### TaMoTeSe3 (single layer): adjusting biaxial strain in its plane to reach a chosen density of states near the Fermi level

This section searches for the biaxial strain in its plane that brings the density of states near the Fermi level of TaMoTeSe3 (single layer) to 0.54 states/eV per atom, within 0.01 states/eV per atom. All runs use r2SCAN in GPAW 26.7.0. We can only run the calculations at -2, -1, 0, +1 and +2 %.

At +2 %, our first run yields 0.44 states/eV per atom. I start at one end of the range, and the result falls short. This leaves settings on one side only. With +1 %, the value becomes 0.46 states/eV per atom. The last two runs suggest, by a straight line, that the target lies at about −3.0 %. We therefore run at −2 %, the closest available choice, and get 0.54 states/eV per atom. The search stops here, with three runs in total, because this value matches 0.54 states/eV per atom closely enough.

Here are all the runs described above, listed from first to last:

```
strain (%),DOS within 0.2 eV of the Fermi level (states/eV per atom)
2,0.44
1,0.46
-2,0.54
```